At which biaxial strain in the (001) plane does the minimum direct gap of HfO2 (P4_2/nmc) reach 5.29 eV, within 0.04 eV? Calculations with rSCAN in VASP 6.6.1 are used to answer this question. Within this study, a crystal can be computed at 0, +1, +2 and +3 % only.

Starting at +1 % gives a value of 5.18 eV.

Too low, then, though one run cannot tell which way to adjust. A second run at +3 % produces 4.72 eV.

That moved away from the target. The search therefore turns to the opposite side, at 0 %, which yields 5.37 eV.

None of the available settings reproduces 5.29 eV within the tolerance. The two adjacent settings 0 % and +1 % give results on either side of it. The closest is 0 %, at 5.37 eV, while a straight line drawn between the two results crosses the target at approximately +0.4 %.